Matching a target ionisation energy within a set of films that contain magnesium

Among 9 films that contain magnesium, the goal is an ionisation energy of 4.2 eV, within 0.1 eV. Candidates are calculated individually with HSE06@PBE using GPAW. The atomic positions and cell shapes were taken from a prior PBE relaxation. The table below lists the band gap of each candidate, as known from earlier calculations.

| candidate | crystal structure | film | band gap (eV) |
|---|---|---|---|
| MgZnCdO3(11-20) | P3m1 | 5.0 Å | 2.909 |
| MgO(110) | rock salt | 9.0 Å | 3.617 |
| MgGeO3(0001) | R-3 | 18.6 Å | 5.323 |
| LiMgP(10-10) | P-62m | 11.3 Å | 1.350 |
| MgCdSeS(11-20) | R3m | 8.4 Å | 3.030 |
| MgCdO2(110) | P4/mmm | 11.5 Å | 1.748 |
| MgZn2CdO4(010) | Cm | 6.8 Å | 2.963 |
| MgSn2O3(010) | P2_1/m | 4.0 Å | 3.442 |
| Mg2PBr(11-20) | R3m | 8.5 Å | 1.942 |

In films that contain magnesium, the band gap and ionisation energy have tended to move together in earlier results: a larger band gap mostly means a higher ionisation energy. That guides the search.

1. Starting with MgCdO2(110), the calculated ionisation energy is 5.4 eV.
2. That is too high, so the next candidate should have a smaller band gap: LiMgP(10-10), with 1.350 eV. It gives 4.2 eV.

With 4.2 eV, LiMgP(10-10) is within tolerance, and the search stops after two runs.